# Density of crystals of two elements: screening for a target value

A crystal with a density of 6.6 g/cm³ (tolerance 0.2 g/cm³) is sought among 10 crystals of two elements. Each candidate is calculated in turn, using PBE in CP2K. Candidates and their mean atomic masses, known in advance:

```
candidate           mean atomic mass (u)
TiAs (P4/mmm)                         61
CuO (C2/c)                            40
CuO (R3m)                             40
GeSe (zinc blende)                    76
CdAu (CsCl type)                     155
MoTe2 (P6_3/mmc)                     117
SnO2 (rutile)                         50
MgAu (CsCl type)                     111
RuN (zinc blende)                     58
AgBr (CsCl type)                      94
```

For crystals of two elements, a higher mean atomic mass has mostly been found together with a higher density in earlier results. The next candidate was selected on this basis.

Starting with CdAu, a density of 13.0 g/cm³ is obtained.

The value exceeds the target. A lower mean atomic mass is chosen, that of TiAs (61 u), giving 5.4 g/cm³.

A straight line through the last two results puts the target at a mean atomic mass of about 76 u. Of those left, GeSe comes nearest (76 u) and gives 3.9 g/cm³.

The result for GeSe moved away from the target, against the rule of thumb. The mean atomic mass is therefore not all that counts. The search is continued. Since the result is too low, MgAu follows, its mean atomic mass being higher at 111 u. It gives 9.9 g/cm³.

From a straight line through the latest two points, a mean atomic mass of about 92 u is expected. AgBr (94 u) is calculated next: 6.7 g/cm³.

This result meets the target of 6.6 g/cm³, so the crystal sought has been found, after five runs.